Searching crystals that contain indium for a target band gap

Target: a band gap of 0.838 eV ± 0.060 eV, sought among 12 crystals that contain indium. Each candidate is a separate HSE06@PBE calculation in GPAW 26.7.0. Before these calculations, all geometries had been optimised using PBEsol.

Each candidate's mean atomic mass, known in advance, is as follows.

| candidate | mean atomic mass (u) |
|---|---|
| Al5In2Sb3AsP3 (Cm) | 64.12 |
| Y2InN3 (Immm) | 55.78 |
| Al5InAs6 (Pmm2) | 58.27 |
| AlGaIn2SeS3 (Pm) | 62.69 |
| GaInP2 (Aem2) | 61.62 |
| AlGa3In2N6 (P31m) | 45.82 |
| In4Se5S (P1) | 88.62 |
| AlGaInN3 (Imm2) | 42.26 |
| Al2InSb3 (Cm) | 89.01 |
| YAl2Ga2InSb6 (Cm) | 93.97 |
| InTlS2 (P6_3/mmc) | 95.83 |
| Ga3InO6 (R3) | 42.00 |

Among crystals that contain indium, a higher mean atomic mass has mostly gone with a smaller band gap in earlier results. The search used this as a guide.

The search begins with AlGa3In2N6, whose band gap comes out at 2.395 eV. To bring the value down, a candidate with a higher mean atomic mass is needed. In4Se5S, whose mean atomic mass is 88.62 u, gives 1.800 eV. The value is above the target, so YAl2Ga2InSb6 is chosen for its higher mean atomic mass of 93.97 u. Its result is 0.859 eV. As this is close enough to the target of 0.838 eV, no further crystals were examined.